Finding a crystal with a chosen density of states near the Fermi level among crystals of two elements

The question is which of 12 crystals of two elements has a density of states near the Fermi level of 0.305 states/eV per atom, within 0.020 states/eV per atom. The density of states near the Fermi level is calculated for one candidate at a time with r2SCAN+SOC in VASP. Relaxation of the structures was done separately, with PBE. The table gives the known mean atomic mass for every candidate.

```
candidate	structure	mean atomic mass (u)
PdPb2	I4/mcm	173.61
Ge5Sn	P3m1	80.31
Ge7Sn	Pmm2	78.39
GeSn	Fmmm	95.67
NbN	WC type	53.46
NbN	rock salt	53.46
Ge7Pb	Pmm2	89.45
Ge5Pb	P3m1	95.06
HfN	zinc blende	96.25
HfN	wurtzite	96.25
Ge7Pb	P3m1	89.45
WSi2	I4/mmm	80.00
```

Among crystals of two elements, a higher mean atomic mass mostly goes with a higher density of states near the Fermi level. This rule comes from earlier results. It is used to pick the next candidate. The search starts with WSi2. The result is 0.071 states/eV per atom. This is below the target. The next candidate should have a higher mean atomic mass. The choice is HfN (zinc blende) (96.25 u), which gives 0.307 states/eV per atom. This crystal is the one that was looked for.